The aim here is to find the biaxial strain in the plane normal to [111] that gives TiPt3 (Cu3Au type) an energy above the undeformed crystal of 3.8 meV/atom, within 1.0 meV/atom. I ran the calculations with PBE in the unnamed code. Runs can be done at +0.5, +1, +1.5, +2 and +2.5 % and at no other setting.

The search began at +1.5 %, with a result of 9.3 meV/atom. The current value is too high. The energy rises as the crystal is deformed further, so I chose +0.5 % as the next setting. It gave 1.1 meV/atom. The runs at +0.5 % and +1.5 % bracket the target. I tried +1 %, in between, and got 4.2 meV/atom. Since this lies within the tolerance, no further runs were needed. The search took three runs in total.